**The volume per atom of InTe (rock salt) as a function of pressure**

To pin down the pressure at which InTe (rock salt) had a volume per atom of 28.119 Å³, within 0.100 Å³, a series of LDA runs was made in GPAW 26.7.0. Only a fixed set of settings was available for the simulations: 0, 1.5, 3 and 6 GPa.

The search began at 3 GPa, which gave 26.745 Å³. The value so far was too low. Since pressure lowers the volume per atom, the next run used 1.5 GPa, which gave 27.353 Å³. A straight line through the last two runs reached the target at about −0.4 GPa. The nearest available setting was 0 GPa, which gave 28.063 Å³. This result fell within the tolerance, so no further runs were needed. In all, the search took three runs.

All of these runs are collected in the following table, in the order they were carried out.

```
pressure (GPa),volume per atom (Å³)
3,26.745
1.5,27.353
0,28.063
```